We calculate the formation energy of 14 crystals that contain rhenium with PBEsol in the unnamed code, one candidate at a time, until one comes within 0.0700 eV/atom of 0.4815 eV/atom. The table below lists the mean nearest-neighbour distance of each candidate, taken from earlier calculations.

```
candidate    structure  mean nearest-neighbour distance (Å)
Ni2ReSn        Heusler                                2.606
Y2ReO5            P4/n                                2.031
ZrRe2         P6_3/mmc                                2.736
Th2FeReB8         Amm2                                1.999
ZrReSi           P-62m                                2.577
Al2Re         P6_3/mmc                                2.525
ReB2          P6_3/mmc                                1.952
InAgPdRe         F-43m                                2.780
ReMoS6            P4/m                                2.199
Mn3In2Re3C2       Pmmm                                2.158
AlGaNi4Re2        C2/m                                2.495
ReW3              P2/m                                2.707
LiRePb2O6        Fm-3m                                2.078
Sr5Re5Si6           Cm                                2.593
```

For crystals that contain rhenium, earlier calculations suggest that mean nearest-neighbour distance and formation energy tend to rise together. The choice of the next candidate follows this trend.

Our first calculation is for Y2ReO5, with a result of −2.8959 eV/atom. Too low, so we pick a candidate with a larger mean nearest-neighbour distance. InAgPdRe has 2.780 Å and gives 0.5188 eV/atom. Since the value is within the tolerance, this is the crystal the search was meant to find.